Using PBE in VASP 6.6.1, we searched for the pressure at which Cd2Cu2N (P4/mmm) has a volume per atom of 15.5 Å³, within 0.1 Å³. Only 0, 1.5, 3 and 6 GPa are available as settings for the runs.

The run at 1.5 GPa gives 15.8 Å³. The current result is too high. Because pressure lowers the volume per atom, the search moved to 6 GPa, which gave 15.0 Å³. From a straight line through the last two results, the target lies at about 3.2 GPa. At 3 GPa, the closest setting, the value is 15.5 Å³. This is within the tolerance, and the search ends.